### A wanted band gap for NaF (rock salt) by adjusting the biaxial strain in the (111) plane

Calculations with PBE0@PBE in GPAW are used to find the biaxial strain in the (111) plane at which the band gap of NaF (rock salt) equals 9.142 eV within 0.020 eV. The crystal structures were relaxed beforehand with PBE. Runs are restricted to -2, -1, 0, +1 and +2 %, and the search is confined to these settings.

The first run, at 0 %, gives 9.020 eV.
Too low, but the direction is not yet clear from a single run. A second run at +2 % gives 8.831 eV.
A straight line through the last two runs reaches the target at about -1.3 %. The nearest available setting, -1 %, gives 9.086 eV.
A linear estimate puts the target at roughly -1.7 %, so the next run is at -2 %, the closest setting. It gives 9.150 eV.
That result is within the tolerance, and the search stops after four runs.